## Share of Ta replaced by Nb needed for a given lattice parameter c in TaN (WC type)

This search varies the share of Ta replaced by Nb for TaN (WC type). The target is a lattice parameter c of 2.8697 Å, give or take 0.0005 Å. The calculations use PET-OMAD-S in UPET. Calculations can be done for 0, 33.3, 66.7 and 100 % and for no other setting.

A run at 33.3 % comes first. It gives 2.8626 Å.

Too low so far. To find the direction, we try 0 %. The result is 2.8694 Å. The tolerance is met, so the search ends. It took two runs in total.